**Determination of the pressure that gives FeGe2 (I4/mcm) a specified lattice parameter b**

The question considered here is the pressure at which FeGe2 (I4/mcm) attains a lattice parameter b of 8.07 Å, with a tolerance of 0.01 Å. Calculations with PBEsol, carried out in GPAW 26.7.0, are used to answer it. Calculations are available only at 0, 5, 10 and 20 GPa.

The search begins at 0 GPa, where the result is 8.23 Å. So far the result is too high. It is known that pressure usually shortens the lattice parameters. The search therefore moves to 5 GPa, and the result there is 8.14 Å. On a linear estimate from the last two points, the target would be met at about 8.9 GPa. A run at 10 GPa, the nearest setting available, gives 8.07 Å. The result meets the target of 8.07 Å within the tolerance, so the search stops after three runs.